Which share of P replaced by As brings the lattice parameter b of AlP (R-3m) to a set value

At which share of P replaced by As does AlP (R-3m) have a lattice parameter b of 3.885 Å, within 0.009 Å? To find out, we run PBE calculations in GPAW at several settings. Here the available settings are 0, 25, 50, 75 and 100 %, and results exist for no others.

A first calculation at 50 % yields 3.975 Å.

Since the result is too high and a single point gives no direction, a second run at 100 % is needed. It yields 4.068 Å.

On a straight line through the last two points, the target lies at about 2 %. The closest setting we can use is 0 %, and there the result is 3.886 Å.

That is close enough to the target, and the search is complete after three runs.